**Finding the biaxial strain in the (001) plane for a set density in MnZnS2 (Cm)**

Runs with PBEsol in VASP 6.6.1 determine the biaxial strain in the (001) plane at which MnZnS2 (Cm) has a density of 3.95 g/cm³, within 0.01 g/cm³. Runs are possible at -0.75, 0, +0.75 and +1.5 % only.

A first run at 0 % returns 3.92 g/cm³. So far the result is too low, and stretching a crystal usually lowers its density. The next run therefore uses −0.75 % and yields 3.95 g/cm³. This result is close enough to 3.95 g/cm³, and the search ends after two runs.